Using PBEsol in VASP, we searched for the strain along [11-20] under uniaxial stress giving a volume per atom of 20.83 Å³ for Cd (hcp), to within 0.01 Å³. Only the settings 0, +0.75, +1.5 and +2.25 % were accessible to the calculations.

A first run at 0 % gave 20.77 Å³.

So far the value had been too low. As stretching a crystal usually gives it more volume, the search continued at +0.75 %, where the result was 20.83 Å³.

This was within the tolerance, and the search ended after two runs.